# Screening crystals of three elements by basal-plane lattice thermal conductivity at 300 K

I searched 13 crystals of three elements for a basal-plane lattice thermal conductivity at 300 K of 40 W/(m K), allowing 2 W/(m K). The calculations were made with PET-OMAD-S in UPET, one candidate after another.

The table below lists the Debye temperature of each candidate, as known from earlier calculations.

| candidate | structure | elastic Debye temperature (K) |
|---|---|---|
| K4ZnP2 | R-3m | 208.8 |
| MgHg2S3 | I-4m2 | 187.4 |
| Al2GaSb3 | P3m1 | 262.6 |
| KBiS2 | R-3m | 247.5 |
| Mg3HgS4 | P-4m2 | 253.2 |
| GaAlP2 | I-42d | 446.0 |
| Ca2ZnN2 | I4/mmm | 451.7 |
| In2AsP | I-42d | 260.4 |
| ZnBeS2 | P3m1 | 472.3 |
| AlGa4Sb5 | I-4m2 | 243.0 |
| Al2InN3 | I-4m2 | 600.2 |
| SrZn2N2 | P-3m1 | 507.6 |
| CsScSe2 | R-3m | 246.2 |

In earlier results for crystals of three elements, the Debye temperatures and basal-plane lattice thermal conductivities at 300 K mostly rise together, a higher Debye temperature going with a higher basal-plane lattice thermal conductivity at 300 K. I used this when choosing among the candidates.

Starting with KBiS2, I obtained a basal-plane lattice thermal conductivity at 300 K of 2 W/(m K).

That is too low, so I took a crystal with a higher Debye temperature next: GaAlP2, with a Debye temperature of 446.0 K. It gave 40 W/(m K).

The search can stop here, as this crystal matches the target value, 40 W/(m K).